Strain along [110] under uniaxial stress as a route to a target volume per atom in MgO (rock salt)

The question is at which strain along [110] under uniaxial stress the volume per atom of MgO (rock salt) reaches 9.61 Å³, within 0.01 Å³. Calculations with rigid-ion Morse in LAMMPS 22 Jul 2025 answer it. Calculations are available only at -1.5, -0.75, 0, +0.75 and +1.5 %, so the answer must be chosen from these settings.

At 0 %, the starting point, the result is 9.53 Å³.
Because stretching a crystal usually gives it more volume, a value that is too low calls for a move to +1.5 %. That setting gives 9.60 Å³.
The result is within the tolerance, which ends the search after two runs.